# Search among cadmium-doped crystals that contain hydrogen for a given change in volume per atom

Which of 8 cadmium-doped crystals that contain hydrogen has a change in volume per atom of −0.55 %, within 0.10 %? The change in volume per atom is calculated with PET-OMat-S in UPET 0.3.1, one candidate at a time.

For each candidate, the distance to the site's neighbours from earlier calculations is as follows.

| candidate | crystal structure | defect | mean distance to neighbours (Å) |
|---|---|---|---|
| LiAlH4 | P-43m | Cd-doped, cell of 48 atoms | 1.85 |
| MgTlH3 | cubic perovskite | Cd-doped, cell of 40 atoms | 2.89 |
| InH2F | P4/mmm | Cd-doped, cell of 32 atoms | 1.92 |
| SrLiTiH6 | F-43m | Cd-doped, cell of 36 atoms | 1.98 |
| NaZnH3 | cubic perovskite | Cd-doped, cell of 40 atoms | 2.71 |
| Ba2NaLiH6 | Fm-3m | Cd-doped, cell of 40 atoms | 2.05 |
| NaH | rock salt | Cd-doped, cell of 32 atoms | 2.25 |
| CaLiIrH6 | F-43m | Cd-doped, cell of 36 atoms | 2.62 |

The choice is guided by earlier results for cadmium-doped crystals that contain hydrogen: where the distance to the site's neighbours is larger, the change in volume per atom is mostly smaller.

1. Cd-doped Ba2NaLiH6 is run first and yields 0.08 %.
2. Above the target. A larger distance to the site's neighbours is tried with Cd-doped NaH (2.25 Å), which gives −0.51 %.

The match to −0.55 % identifies this crystal as the one sought. Two runs were made in all.